Selection of films that contain phosphorus by ionisation energy

The question addressed here is which of 12 films that contain phosphorus has an ionisation energy of 5.01 eV, within 0.03 eV. The ionisation energy is calculated for one candidate at a time with LDA in CP2K 2026.2. For each candidate the band gap is known from prior calculations, as set out below.

| candidate | crystal structure | film | band gap (eV) |
|---|---|---|---|
| AlGaSbP(11-20) | R3m | 4.1 Å | 1.663 |
| AlIn2SbP2(010) | Imm2 | 8.6 Å | 0.556 |
| Zn7Al7P5S7N2(11-20) | – | 13 Å, N at the surface | 1.641 |
| Ga2AsP(11-20) | R3m | 7.8 Å | 1.000 |
| RbPC2N2(100) | – | 9 Å, P at the surface | 2.880 |
| BiPO4(001) | Cmcm | 10.8 Å | 3.631 |
| Ga3As2P(010) | Imm2 | 17.8 Å | 0.822 |
| Al2PN(11-20) | P3m1 | 8.7 Å | 1.134 |
| In2AsP(11-20) | P3m1 | 4.2 Å | 1.784 |
| AlIn2P3(010) | Cc | 10.5 Å | 1.446 |
| Zn7Al7As2P5S7(11-20) | – | 13 Å, As at the surface | 1.707 |
| GaInP2(11-20) | R3m | 7.9 Å | 0.923 |

The choice of candidates rests on earlier findings for films that contain phosphorus, according to which their band gaps and ionisation energies mostly increase together.

The first candidate is Ga2AsP(11-20), and its ionisation energy comes out at 5.21 eV.

Since the value exceeds the target, the search turns to a crystal with a smaller band gap, namely Ga3As2P(010) (0.822 eV). The result is 5.00 eV.

This crystal thus satisfies the condition of the search, which ends here.